Finding the strain along [110] under uniaxial stress that sets the volume per atom of K2SnCl6 (Fm-3m)

We seek the strain along [110] under uniaxial stress that brings the volume per atom of K2SnCl6 (Fm-3m) to 26.873 Å³. The tolerance is 0.020 Å³. Calculations use PBEsol in GPAW. Calculations are available only at -2.25, -1.5, -0.75 and 0 %.

The first run, at -1.5 %, gives 26.927 Å³.

Because stretching a crystal usually gives it more volume, a result that is too high points to -2.25 %. That setting gives 26.830 Å³. No setting meets the tolerance. The target of 26.873 Å³ lies between the results for -2.25 % and -1.5 %, two neighbouring settings. The closer one is -2.25 %, with 26.830 Å³. A straight line between the two results reaches the target near -1.92 %.